Calculations with PBE in VASP are used to determine the strain along [111] under uniaxial stress at which the volume per atom of Si3N4 (I-43d) equals 9.75 Å³, within 0.02 Å³. The settings at which a calculation may be performed are restricted to -2.4, -1.2, 0, +1.2 and +2.4 %.

At −1.2 %, the calculation yields 9.68 Å³.

The next setting is fixed by the observation that stretching a crystal usually gives it more volume. As the present value is too low, the run is made at 0 %. It gives 9.75 Å³.

This value is accepted, as it lies within the tolerance of the target.